The task is to find the biaxial strain in the (001) plane at which CuAuSn8 (C222) has a density of 7.862 g/cm³, within 0.010 g/cm³. Calculations with PBE, run in Quantum ESPRESSO, provide the answer. The available runs cover -1, -0.5, 0, +0.5 and +1 % and nothing in between.

Starting from +1 %, the calculation gives 7.817 g/cm³. The value so far is too low. Since stretching a crystal usually lowers its density, the next setting to try is 0 %, which gives 7.914 g/cm³. A straight line through the last two runs reaches the target at about +0.54 %. The nearest available setting is +0.5 %, which gives 7.868 g/cm³. With the target reached within the tolerance, no further runs are needed. In total the search took three runs.